Of 8 crystals of four elements, which reaches a mean nearest-neighbour distance of 2.10 Å, within 0.02 Å? Calculations with PET-MAD-S 1.6 in UPET answer this, one candidate at a time.

The mean atomic mass of each candidate is already known:

| candidate | structure | mean atomic mass (u) |
|---|---|---|
| SnPb2TeS2 | P3m1 | 120.80 |
| Zn4Te2SeS | P3m1 | 78.47 |
| TaNb3Bi2As2 | Cm | 128.43 |
| LiAl2AgTe4 | I-4 | 84.90 |
| Mg5Zn3Se4S4 | Cm | 47.61 |
| HfTi2V2N5 | Immm | 44.61 |
| TaNbIn2O8 | P2 | 52.62 |
| Cs2PtCl3F3 | Fmm2 | 69.36 |

The choice is guided by earlier results for crystals of four elements: a higher mean atomic mass usually comes with a larger mean nearest-neighbour distance.

First candidate: TaNb3Bi2As2. Its mean nearest-neighbour distance comes out as 2.68 Å. Too high. Next is a crystal with a lower mean atomic mass: Zn4Te2SeS, at 78.47 u. It gives 2.47 Å. This is too high, so the next candidate has a lower mean atomic mass: HfTi2V2N5, with 44.61 u. It gives 2.09 Å. This meets the target within the tolerance, so the search ends here with this crystal.